Among 10 crystals of space group P3m1, I looked for one with a degree of spin polarisation near the Fermi level of 53.8 % within 1.0 %, calculating the degree of spin polarisation near the Fermi level with r2SCAN in GPAW 26.7.0 for one candidate at a time. The structures used here had been relaxed with PBE+D3(BJ) in advance.

For all candidates the mean atomic mass is available beforehand. I list it in the following table.

| candidate | mean atomic mass (u) |
|---|---|
| Re2TeS3 | 99 |
| YMoSe3 | 84 |
| ReWSeS3 | 91 |
| ReMoSeS3 | 76 |
| VAsBr | 69 |
| ReWTeS3 | 99 |
| VMoSeS3 | 54 |
| Re2TeSeS2 | 107 |
| TiReSeS3 | 68 |
| NbVTeS3 | 61 |

The choice of candidates was guided by earlier results for crystals of space group P3m1, in which a higher mean atomic mass was mostly accompanied by a lower degree of spin polarisation near the Fermi level.

The first candidate was YMoSe3, for which I obtained a degree of spin polarisation near the Fermi level of 27.1 %. Since the result is below the target, the next candidate was NbVTeS3, with a lower mean atomic mass of 61 u. This gave 53.5 %. This crystal is therefore the one I was looking for.